We want to know at which biaxial strain in the (0001) plane the in-plane stress of LiVF3 (R-3) comes to 0.802 GPa, allowing a deviation of 0.080 GPa. Calculations with PBEsol in VASP give the answer. Keep in mind that the settings are fixed in advance. Only -1, -0.5, +0.5 and +1 % can be used.

At −0.5 %, the first run gives a value of −0.409 GPa. We know that more stretching needs more tensile stress. With the current value too low, this points to +1 % as the next setting, which gives 0.771 GPa. That is close enough to 0.802 GPa, and no further runs are needed.